Which of 8 crystals of space group I4/mmm has a band gap of 2.4 eV, within 0.1 eV? I calculated the band gap with WC in ABINIT, one candidate at a time. For the structures I relied on a prior relaxation with r2SCAN. The table below gives the known mean atomic mass of every candidate.

```json
[
  {"candidate": "Na3ScCl4F2", "mean atomic mass (u)": 29.37},
  {"candidate": "La2MgO4", "mean atomic mass (u)": 52.30},
  {"candidate": "Lu2MgO4", "mean atomic mass (u)": 62.61},
  {"candidate": "RbAgO", "mean atomic mass (u)": 69.78},
  {"candidate": "Cs2Cd2I5Br", "mean atomic mass (u)": 120.50},
  {"candidate": "ScAg3Cl4F2", "mean atomic mass (u)": 54.84},
  {"candidate": "ZrAl3", "mean atomic mass (u)": 43.04},
  {"candidate": "Ag2Te", "mean atomic mass (u)": 114.45}
]
```

For crystals of space group I4/mmm, earlier results indicate that a higher mean atomic mass mostly goes with a smaller value of band gap, and I chose the candidates with this in mind.

1. My first calculation was for RbAgO. The result is 1.4 eV.
2. Too low, so I looked for a lower mean atomic mass and took La2MgO4 (52.30 u). The result is 2.4 eV.

This is the crystal sought, with a value that matches 2.4 eV within the tolerance.